## Finding a given band gap among crystals that contain titanium

Task: find which of 9 crystals that contain titanium has a band gap of 2.40 eV, within 0.10 eV. Band gap calculated one candidate at a time with LDA in the unnamed plane-wave code. Candidates with their known mean atomic mass:

| candidate | structure | mean atomic mass (u) |
|---|---|---|
| K2TiF6 | P-3m1 | 26.67 |
| TiO2 | Pnma | 26.62 |
| TiS2 | CdI2 type | 37.33 |
| LaTiO2N | Pmma | 46.56 |
| TiAl3 | I4/mmm | 32.20 |
| Ba2TiO4 | P4/mmm | 55.22 |
| TiAu | CsCl type | 122.42 |
| TiO2 | rutile | 26.62 |
| CaTiO3 | I4/mcm | 27.19 |

Previous results for crystals that contain titanium: higher mean atomic mass, mostly smaller band gap. Used to order the candidates. The first candidate, Ba2TiO4, gives 1.97 eV. Below target, so lower mean atomic mass next: LaTiO2N, mean atomic mass 46.56 u, gives 0.68 eV. Against the heuristic: LaTiO2N is further from the target. Mean atomic mass is not all that counts. Continuing. To bring the result up, TiO2 (Pnma) is calculated next, with a lower mean atomic mass of 26.62 u. It gives 2.61 eV. Linear estimate puts the mean atomic mass at about 28.79 u, so CaTiO3 (27.19 u) is next. It gives 2.39 eV. Accepted as the crystal looked for. Total: four runs.